### Selecting a crystal from crystals that contain zirconium by its mean nearest-neighbour distance

This search looks among 12 crystals that contain zirconium for one whose mean nearest-neighbour distance is 2.40 Å within 0.03 Å, calculating candidates one by one with PBEsol in VASP. The table below gives the known mean atomic mass of each candidate.

| candidate | structure | mean atomic mass (u) |
|---|---|---|
| ZrHf7N8 | P-6m2 | 90.79 |
| BaSrZrRuO6 | F-43m | 51.32 |
| ZrTiMo2O8 | C222 | 38.25 |
| ZrSiO4 | P-6m2 | 30.55 |
| ZrHfWMoO8 | P2 | 56.46 |
| Zr3HfPt4Ge4 | P-43m | 126.92 |
| SrZrTeO2 | P4/mmm | 67.69 |
| ZrHfSiSe6 | P3m1 | 85.74 |
| Sc3ZrB2C4 | Amm2 | 29.58 |
| Zr3V3C4 | P3m1 | 47.45 |
| Zr2ZnPbS6 | Pmm2 | 64.74 |
| ZrZnBr6 | R-3 | 79.50 |

For crystals that contain zirconium, earlier results indicate that the mean nearest-neighbour distance is mostly larger where the mean atomic mass is higher, and the search made use of this.

The first calculation, for Sc3ZrB2C4, yields 1.78 Å. Since the result lies below the target, we turn to a crystal with a higher mean atomic mass, namely ZrHfSiSe6 (85.74 u), which yields 2.64 Å. The straight line through the last two points reaches the target at a mean atomic mass near 70.07 u, and SrZrTeO2, whose mean atomic mass of 67.69 u is closest among those left, yields 2.45 Å. A straight line through the last two results puts the target at a mean atomic mass of about 62.94 u. Of the remaining candidates, Zr2ZnPbS6 comes closest (64.74 u), and it gives 2.40 Å. After four runs, Zr2ZnPbS6 gives 2.40 Å, which meets the target of 2.40 Å.